Which of 8 crystals that contain carbon comes to a formation energy of -0.350 eV/atom, within 0.030 eV/atom? Calculations with GAM in VASP 6.6.1, made one candidate at a time, answer this.

The table below lists the mean nearest-neighbour distance of each candidate, taken from earlier calculations.

\begin{tabular}{lrr}
\hline
candidate & structure & mean nearest-neighbour distance (Å) \\
\hline
Mn2FeP6C6 & P-31m & 1.706 \\
TiNb2CN2 & I4/mmm & 2.107 \\
Nb2VCN2 & I4/mmm & 2.077 \\
ZrNb2CN2 & I4/mmm & 2.186 \\
Nb2MoCN2 & I4/mmm & 2.107 \\
Al6C3N2 & R-3m & 1.903 \\
In2Co6CN & Fm-3m & 2.085 \\
SrB2C2 & I4/mcm & 1.820 \\
\hline
\end{tabular}

Among crystals that contain carbon, a larger mean nearest-neighbour distance has mostly gone with a lower formation energy in earlier results. This guided the choice of candidates.

I began with Al6C3N2, which gave 0.297 eV/atom. The value was too high. ZrNb2CN2 has a larger mean nearest-neighbour distance (2.186 Å) and gave -0.359 eV/atom. With this result inside the tolerance, this crystal is the one sought, found after two runs.